The question here is at which pressure the volume per atom of TiFe (CsCl type) reaches 12.353 Å³, within 0.020 Å³, and we answer it with PW91 calculations in VASP. We're limited here, because the only settings available for a run are 0, 2, 4 and 8 GPa.

First we try 0 GPa. That gives 12.842 Å³. What we have so far is too high. Physics helps here: pressure lowers the volume per atom. Following that, the next setting is 4 GPa, and it gives 12.588 Å³.

Following a straight line through the last two results lands us near 7.7 GPa. Running at the closest setting, 8 GPa, we get 12.357 Å³. That is within the tolerance of the target, so the search stops here.